Using PBEsol in VASP 6.6.1, the share of Si replaced by C was adjusted from run to run to bring the mean nearest-neighbour distance of Si (diamond) to 2.196 Å, within 0.070 Å. The available settings are limited to 0, 37.5, 62.5, 75 and 100 %.

A first calculation at 37.5 % returns 1.986 Å. As the result falls short of the target and one run cannot indicate the way to go, a further calculation is done at 75 %, with a result of 1.686 Å. From a linear estimate the target should lie at roughly 11 %. The run is made at 0 %, the closest available setting, and returns 2.354 Å. Between the neighbouring settings 0 % and 37.5 % the result passes through 2.196 Å, but no available setting lands within the tolerance. The best is 0 %, which gave 2.354 Å. By linear interpolation the target would be reached at about 16 %.